This experiment searches 16 films with (10-11) faces for a density of states near the Fermi level of 1.271 states/eV per atom, with a tolerance of 0.060 states/eV per atom. The density of states near the Fermi level of each candidate is obtained separately with PBEsol in the unnamed plane-wave code. The candidates and their mean nearest-neighbour distance, as obtained in earlier calculations, are set out below.

```
candidate,crystal structure,film,mean nearest-neighbour distance (Å)
Ag2Pd7(10-11),P-31m,10.6 Å,2.6916
Ta18Al19Si2(10-11),–,"13 Å, Si at the surface",2.6183
Pt3Ru2(10-11),R-3m,7.0 Å,2.5785
Ni4Pd(10-11),R-3m,8.8 Å,2.4043
Zr2Hf5B14(10-11),–,"15 Å, Zr at the surface",2.0083
Fe2Ni3(10-11),R-3m,8.5 Å,2.3976
Zr2TiB6(10-11),–,"13 Å, Ti at the surface",2.0085
Ag4Au2Pd21(10-11),–,"11 Å, Au at the surface",2.6942
Al3In2B10(10-11),–,"10 Å, In at the surface",1.9106
Ag(10-11),P6_3/mmc,6.6 Å,2.8135
Ir3W(10-11),P6_3/mmc,12.9 Å,2.6393
Ta18Al19Ge2(10-11),–,"13 Å, Ge at the surface",2.6255
Fe4GeSn3(10-11),–,"8 Å, Ge at the surface",2.4853
TiB2(10-11),P6/mmm,8.1 Å,1.9102
Zr13Sn2O10(10-11),–,"12 Å, Sn at the surface",2.1767
NbCo6Ge6(10-11),P6/mmm,3.7 Å,2.3026
```

For films with (10-11) faces, previous results show that the density of states near the Fermi level is mostly higher where the mean nearest-neighbour distance is larger. The next candidate is chosen with this in mind.

TiB2(10-11) is calculated first, giving a density of states near the Fermi level of 0.247 states/eV per atom. Too low. Moving to a larger mean nearest-neighbour distance, the search takes Pt3Ru2(10-11), whose mean nearest-neighbour distance is 2.5785 Å, and obtains 1.230 states/eV per atom. That identifies the crystal in question, and the search stops here.